Finding the strain along [001] under uniaxial stress at which Sc2InN3 (I4/mmm) reaches a target uniaxial stress

At what strain along [001] under uniaxial stress is the uniaxial stress of Sc2InN3 (I4/mmm) equal to −4.9 GPa, within 0.8 GPa? We answer with PBEsol runs in Quantum ESPRESSO 7.5. The search is restricted to -2.4, -1.2, +1.2 and +2.4 %, since no other settings can be run.

The first run, at +2.4 %, gives 5.8 GPa.

The value is too high. We know that more stretching needs more tensile stress, so −1.2 % is the setting to try, and it yields −3.5 GPa.

The last step pointed the right way but stopped short. At −2.4 %, further on, the result is −7.5 GPa.

Between −2.4 % and −1.2 % the result passes −4.9 GPa, but no available setting lies within the tolerance. Best: −1.2 %, giving −3.5 GPa. A straight line through the two results gives about −1.6 % for −4.9 GPa.